Searching silicon-doped crystals for a crystal with the substitution energy I need

The question is which of 11 silicon-doped crystals has a substitution energy of 0.91 eV, within 0.20 eV. The substitution energy is calculated for one candidate at a time with r2SCAN+rVV10 in the unnamed code.

The table below lists the change in volume per atom for each candidate, taken from earlier calculations.

```
candidate   crystal structure                      defect  change in volume (%)
ZnSe                 wurtzite  Si-doped, cell of 36 atoms                   1.5
GeSb4Te7                P-3m1  Si-doped, cell of 48 atoms                  -1.8
Cu3PSe4                Pmn2_1  Si-doped, cell of 32 atoms                   0.1
ZnCu2GeS4               I-42m  Si-doped, cell of 40 atoms                  -0.7
AlPO4                     I-4  Si-doped, cell of 30 atoms                   0.8
CuIrGeS4                 Imma  Si-doped, cell of 28 atoms                  -1.1
Y2CN2O2              P6_3/mmc  Si-doped, cell of 42 atoms                   1.8
NbGa2SbO8                  Cm  Si-doped, cell of 48 atoms                  -0.6
Cu2ZnSnSe4              I-42m  Si-doped, cell of 32 atoms                  -0.5
BaO2                   I4/mmm  Si-doped, cell of 24 atoms                   6.7
BN                zinc blende  Si-doped, cell of 54 atoms                   2.3
```

Among silicon-doped crystals, earlier results indicate that a larger change in volume per atom usually goes with a higher substitution energy. That trend is used to guide the search.

The first candidate is Si-doped Cu2ZnSnSe4, and its substitution energy comes out at 2.43 eV. The result is too high, so a crystal whose change in volume per atom is smaller comes next. That is Si-doped GeSb4Te7 (-1.8 %), which gives 0.78 eV. Since this meets the target value 0.91 eV, the search is finished.